This entry tracks the search for the pressure that brings the lattice parameter c of Co2Ni2RuSi10 (R3m) to 47.27 Å, within 0.02 Å, using PBEsol calculations in VASP 6.6.1. The available runs cover 0, 1.5, 3 and 4.5 GPa, and nothing in between or beyond.

A first calculation at 0 GPa comes out at 47.62 Å. The value so far is too high. Since pressure usually shortens the lattice parameters, the next setting to try is 1.5 GPa, which gives 47.50 Å. A linear estimate from the last two runs points to about 4.4 GPa. We use 4.5 GPa, the closest setting available, and get 47.27 Å. This lands within the tolerance around the target of 47.27 Å, so no further runs are needed.